To find which of 11 point defects in crystals that contain carbon reaches a change in volume per atom of 1.7 %, to within 0.1 %, the candidates go through PBEsol calculations in Quantum ESPRESSO one at a time.

From earlier calculations, the distance to the site's neighbours of each candidate is already known:

```
candidate    crystal structure                      defect  mean distance to neighbours (Å)
Ti6CN5                    P2/m                     16.7% V                             2.09
Nb3W3C5                     Cm                    11.1% Sc                             2.20
Nb3CN2                   P-6m2   P-doped, cell of 24 atoms                             2.35
Ti2Ta2NbC5                 R3m                       20% B                             2.25
Nb2Cr2CN                  P4mm  Zr-doped, cell of 24 atoms                             2.21
Hf3CN2                   P-3m1   P-doped, cell of 24 atoms                             2.42
Zr3HfCN3                  P3m1                     16.7% O                             2.44
Mg2C3                     Pnnm                     8.33% O                             1.96
NbSiC2                    P3m1  Ta-doped, cell of 36 atoms                             2.07
SiC                     P6_3mc                    16.7% As                             2.89
Hf2Nb2Mo2C5                 Cm                       25% W                             2.16
```

Among point defects in crystals that contain carbon, a larger distance to the site's neighbours has mostly gone with a larger change in volume per atom in earlier results, and the search uses this to pick candidates.

Calculated first, P-doped Hf3CN2 yields a change in volume per atom of 3.5 %. That is too high, so the next candidate should have a smaller distance to the site's neighbours: P-doped Nb3CN2, at 2.35 Å. It gives 3.5 %. The result lies above the target. We move to a crystal with a smaller distance to the site's neighbours, Ti2Ta2NbC5 with 20% B (2.25 Å), and get 1.7 %. This crystal meets the target, and the search stops here.